Here we look for the biaxial strain in the (0001) plane at which the density of TaWN2 (P-6m2) equals 16.010 g/cm³, within 0.040 g/cm³, based on PBEsol calculations in VASP 6.6.1. Runs are available only at the following settings: -3.6, -2.4, -1.2 and 0 %.

The first calculation is done at 0 % and comes out at 15.736 g/cm³.

So far the result is too low. It is known that stretching a crystal usually lowers its density, which points the search toward −1.2 %. That run gives 16.011 g/cm³.

That falls within the tolerance, which completes the search in two runs.